We ask at which biaxial strain in the (001) plane the minimum direct gap of GeBr4 (P-43m) reaches 2.815 eV, within 0.009 eV. We answer this with r2SCAN+D3(BJ) calculations in GPAW. Calculations are available only at 0, +1.5, +3 and +4.5 %.

The first run, at 0 %, gives 2.756 eV.

The opening run, at an extreme setting, returns too low a value. This leaves settings on one side only. With +1.5 %, the result is 2.814 eV. The target, 2.815 eV, is thus met within the tolerance. In total the search took two runs.